The question addressed here is at which pressure the volume per atom of RuO4 (C2/c) comes to 13.1 Å³, allowing a deviation of 0.2 Å³. Calculations with rev-vdW-DF2, run in VASP 6.6.1, are used to answer it. Because runs are possible only at 0, 1.5, 3 and 6 GPa, any setting outside this list lies beyond what the data set can address.

The first run, at 1.5 GPa, gives 14.0 Å³.

The result up to here was too high. Given that pressure lowers the volume per atom, the appropriate next setting was 6 GPa, and it gave 12.3 Å³.

According to a linear estimate based on the last two runs, the target is reached at about 3.9 GPa. The nearest available setting is 3 GPa, where the result is 13.2 Å³.

This is within the tolerance of the target, so the search ended here after three runs.